## Selection from crystals of space group P4/mmm that contain bromine by mean nearest-neighbour distance

To identify which of 15 crystals of space group P4/mmm that contain bromine has a mean nearest-neighbour distance of 3.1663 Å, within 0.0600 Å, candidates are calculated singly with PBE in GPAW 26.7.0. The table below gives the known mean atomic mass of each candidate.

| candidate | mean atomic mass (u) |
|---|---|
| CsSnBrCl2 | 80.48 |
| KLiBr2 | 51.46 |
| SrMgBr4 | 71.92 |
| SbBrO2 | 58.42 |
| Rb2BrCl | 71.57 |
| Sr2LiCBr | 54.82 |
| MgCuPBr | 49.68 |
| Rb2Sn2H5Br | 49.33 |
| Rb2Pb2H5Br | 67.03 |
| TaBrO2 | 73.21 |
| KAgBr2 | 76.69 |
| RbKIBr | 82.84 |
| Cs2CaSnBr6 | 90.40 |
| NbBrO2 | 51.20 |
| Li2BrCl | 32.31 |

As a guide, earlier data on crystals of space group P4/mmm that contain bromine show that the mean nearest-neighbour distance is mostly larger for those whose mean atomic mass is higher. The first candidate is TaBrO2, with a calculated mean nearest-neighbour distance of 2.1234 Å. Too low. Moving to a higher mean atomic mass, the next candidate is Cs2CaSnBr6 (90.40 u), with a result of 3.1444 Å. The search ends here, since this crystal meets the target within the tolerance.